### Formation energy across crystals that contain lanthanum: locating a match

Goal: a formation energy of -3.5349 eV/atom, with a tolerance of 0.1000 eV/atom. Candidates: 12 crystals that contain lanthanum. Method: PBEsol in the unnamed plane-wave code, one crystal per run. For each candidate, earlier calculations have already given the mean nearest-neighbour distance:

| candidate | structure | mean nearest-neighbour distance (Å) |
|---|---|---|
| LaIn2 | Imma | 3.06 |
| LaLuZr2O7 | Imma | 2.13 |
| La2CuAu | P4/mmm | 3.14 |
| KLaSn2Se6 | P4/mmm | 2.84 |
| LaTaO4 | P2_1 | 2.06 |
| LaZnAl | P-6m2 | 2.84 |
| LaYSc2O6 | P4/mmm | 2.15 |
| LaPt2Si2 | I4/mmm | 2.61 |
| LaNd3S4 | Pm-3m | 2.86 |
| La2ScBiO6 | P4/mmm | 2.21 |
| La2CdCu | P4/mmm | 3.16 |
| La2LuScO6 | Pm | 2.12 |

For crystals that contain lanthanum, a larger mean nearest-neighbour distance has mostly come with a higher formation energy in earlier results, and the choice uses this. La2CuAu comes first, with a formation energy of -0.4013 eV/atom. Above target, so La2LuScO6 is chosen for its smaller mean nearest-neighbour distance of 2.12 Å. It yields -3.4799 eV/atom. Done in two runs: this crystal is the one that was looked for.